Tuning the electron affinity of WMoS4 (single layer) by biaxial strain in its plane

Problem: for WMoS4 (single layer), which biaxial strain in its plane brings the electron affinity to 4.776 eV within 0.030 eV? Each trial is a PBE calculation in CP2K. Only the settings 0, +1, +2 and +4 % can be used for runs.

Run 1, at +2 %, gives 4.482 eV. The value is below the target, but one point gives no direction. A second run at +1 % gives 4.324 eV.

By a straight line through the last two runs, the target lies at about +3.9 %. Running +4 %, the closest available, yields 4.780 eV. This is within the tolerance, and the search stops here, after three runs.